# Finding the pressure that gives HfNiSn (half-Heusler) a target mean nearest-neighbour distance

To find the pressure that brings the mean nearest-neighbour distance of HfNiSn (half-Heusler) to 2.57 Å (within 0.01 Å), I ran a series of PBEsol calculations with GPAW 26.7.0. The settings available are 0, 4, 8 and 12 GPa. No other values can be run.

I started at 0 GPa, which gives 2.62 Å.

At this point the result is too high. The physics helps here: pressure usually brings the atoms closer together. So 4 GPa is the sensible next step, and it returns 2.59 Å.

A linear estimate from the last two runs says about 6.7 GPa. So the next run is at 8 GPa, the nearest available, giving 2.57 Å.

That meets the target within the tolerance, and the search ends here.